I wanted to know at which biaxial strain in the (001) plane the density of Ni2PtRuSi4 (Pm) would come to 8.039 g/cm³, within 0.010 g/cm³. This was worked out with PBE calculations in CP2K. For this question, the available settings were -0.8, 0, +0.8 and +1.6 %, and each run used one of these values.

A first run was made at 0 %. It gave 8.105 g/cm³. At this point the value was too high. From physics, stretching a crystal usually lowers its density. Following this, +1.6 % was run next and gave 7.961 g/cm³. From a straight line through the two most recent runs, the target lay at about +0.73 %. The next run was made at +0.8 %, the nearest available setting, and gave 8.033 g/cm³. Since this lay within the tolerance, no further runs were needed, and three runs had been made in total.

All the runs described above are listed in the table below, in the order in which they were carried out.

```
strain (%)  density (g/cm³)
0                     8.105
1.6                   7.961
0.8                   8.033
```